The task: find the pressure at which NbB2 (P6/mmm) has a product of resistivity and mean free path of 5.998 ×10⁻¹⁶ Ω m², within 0.006 ×10⁻¹⁶ Ω m². We use PBE in Quantum ESPRESSO 7.5 for each run. Pick from 0, 2.5, 5 and 10 GPa. Those are the only settings we can run.

The first run, at 0 GPa, gives 6.036 ×10⁻¹⁶ Ω m². Since the first setting was at the end of the list and gave a value that is too high, the remaining settings all lie on one side. We take 5 GPa. The result is 5.987 ×10⁻¹⁶ Ω m².

The results at 0 GPa and 5 GPa fall on either side of the target. We try 2.5 GPa, which lies between them, and get 6.002 ×10⁻¹⁶ Ω m². Target met: 2.5 GPa gives 6.002 ×10⁻¹⁶ Ω m². In total we made three runs. For exactly 5.998 ×10⁻¹⁶ Ω m², we would need about 3.17 GPa, by interpolation between the runs.

The table below lists all of these runs, in the order they were made.

| pressure (GPa) | resistivity × mean free path (×10⁻¹⁶ Ω m²) |
|---|---|
| 0 | 6.036 |
| 5 | 5.987 |
| 2.5 | 6.002 |